We look among 15 crystals of space group Immm for one with a maximum zone-centre phonon frequency without LO shift of 397.5 cm⁻¹, to within 20.0 cm⁻¹. Each candidate is calculated separately with PET-MAD-S 1.6 in UPET 0.3.1.

Previous calculations provide the bulk modulus for every candidate:

```
candidate   bulk modulus (GPa)
BaCa2F6                  74.84
ScTi2N3                 247.19
Cd5Se4S                  67.36
AlRu3                   243.95
HfTi2CN2                245.46
Y2Sc3N5                 166.85
Cd7Se5S2                 68.56
Na2Au3                   45.68
ZrTi4N5                 244.50
Hg2PbTeSe2               49.09
HfTi2N3                 237.06
Cd2HgF6                 108.78
Zr4Hf3N7                214.36
Hf2NbCN2                223.34
Y2Sc2InN5               170.37
```

We rely on a trend seen earlier for crystals of space group Immm: where the bulk modulus is higher, the maximum zone-centre phonon frequency without LO shift is mostly higher as well. This helps decide which candidate comes next.

1. We start with Na2Au3. It gives 186.8 cm⁻¹.
2. That is below the target, so the next candidate should have a higher bulk modulus: Y2Sc3N5, whose bulk modulus is 166.85 GPa. It gives 624.2 cm⁻¹.
3. According to a straight line through the two most recent results, the target corresponds to a bulk modulus of about 104.05 GPa. The candidate closest to this value is Cd2HgF6, with 108.78 GPa, and it produces 386.3 cm⁻¹.

This crystal meets the target of 397.5 cm⁻¹ within the tolerance, so it is the one we were looking for, found after three runs.